**A search among crystals of three elements for a given band gap**

The target is a band gap of 2.11 eV, within 0.08 eV. There are 11 crystals of three elements to choose from. Each is calculated in turn with PBEsol in GPAW 26.7.0. Relaxation of the structures was done earlier, with PBE.

The mean atomic mass is known for all candidates. It is listed below.

| candidate | mean atomic mass (u) |
|---|---|
| Cd2SiO4 (I-42d) | 45.3 |
| ZrTa5C6 (P-3m1) | 89.0 |
| In8AuSb (C222) | 123.7 |
| KNbO3 (Amm2) | 36.0 |
| Ta2AgAu (Pmmm) | 166.7 |
| TiSiSe4 (P2) | 65.3 |
| MgSnO3 (R32) | 38.2 |
| ZnAl2Se4 (spinel) | 62.2 |
| LiInSe2 (Pna2_1) | 69.9 |
| HfWO4 (Pc) | 71.1 |
| TaNbC (P3m1) | 95.3 |

Earlier results for crystals of three elements show a trend. Those with a higher mean atomic mass mostly have a smaller band gap. We use this to guide the choice.

For Cd2SiO4, the first candidate, the calculated band gap is 1.49 eV. The value falls short of the target. KNbO3, whose mean atomic mass is lower at 36.0 u, is calculated next. It gives 2.14 eV. This matches the target of 2.11 eV. The search stops with this crystal.